Finding the strain along [0001] under uniaxial stress that gives SrGaSnH (P3m1) a chosen density

For SrGaSnH (P3m1), the question is which strain along [0001] under uniaxial stress gives a density of 5.024 g/cm³ within 0.009 g/cm³. It is answered with r2SCAN calculations, run in GPAW. Runs are possible at 0, +1.5, +3 and +4.5 %, and not at any setting in between.

The search starts at 0 %, with a result of 5.201 g/cm³. Here the value is too high, and stretching a crystal usually lowers its density. This points to +3 % as the next setting, which yields 5.085 g/cm³. Drawing a straight line through the two latest points puts the target at roughly +4.6 %. At +4.5 %, the nearest available setting, the result is 5.028 g/cm³. This is close enough to the target to fall within the tolerance, and the search finishes with three runs.